**Controlling the lattice parameter a of AlAs (wurtzite) through the share of Al replaced by Pb**

Calculations with MACE-MPA-0 in MACE 0.3.16 were used to establish the share of Al replaced by Pb at which AlAs (wurtzite) attained a lattice parameter a of 4.088 Å, with a tolerance of 0.002 Å. The grid of settings comprised 0, 5.56, 12.5 and 25 % only.

The first run, at 0 %, gave 4.040 Å. Since the result from the extreme setting used first was too low, all remaining candidates lay on one side of it. The run with 12.5 % followed and yielded 4.085 Å. The last step had moved in the right direction but not far enough, so the next run was made further on, at 25 %. It gave 4.094 Å. The settings 12.5 % and 25 % are neighbours, and the target of 4.088 Å lay between their results. Neither result fell within the tolerance, so the search ended without a match. The closest was 12.5 % at 4.085 Å. A linear estimate between the two put the target near 16.7 %.